**Matching a required mean nearest-neighbour distance within a set of crystals that contain indium**

Among 13 crystals that contain indium, one is sought whose mean nearest-neighbour distance equals 2.02 Å within 0.03 Å. The candidates are calculated one after the other with PBEsol in the unnamed plane-wave code.

The table below lists the mean atomic mass of each candidate, which is already known.

\begin{tabular}{lr}
\hline
candidate & mean atomic mass (u) \\
\hline
YAl2InN4 (I-4m2) & 39.2 \\
In3SbAsP (Pmm2) & 95.4 \\
Al3InSbAs3 (Cm) & 67.8 \\
AlIn3 (P4/mmm) & 92.9 \\
GaInP2 (P3m1) & 61.6 \\
AlGa3In2Sb5As (Cm) & 95.8 \\
In2SbN (R3m) & 91.4 \\
Mn3In2Re3C2 (Pmmm) & 97.7 \\
Al2InAsP2 (Imm2) & 50.9 \\
Al3InBAs5 (R3m) & 58.1 \\
InAuPd2 (P4/mmm) & 131.2 \\
Cr4InAgSe8 (F-43m) & 75.9 \\
GaIn4Sb5 (R3m) & 113.8 \\
\hline
\end{tabular}

Since earlier results for crystals that contain indium show that a higher mean atomic mass mostly accompanies a larger mean nearest-neighbour distance, this relation serves as a guide in choosing among the candidates.

The first candidate is GaIn4Sb5, whose mean nearest-neighbour distance comes out as 2.77 Å. To lower the result, the search moves to a lower mean atomic mass: YAl2InN4, with 39.2 u, gives 2.03 Å. The search is thus complete: this crystal meets the requirement within the tolerance.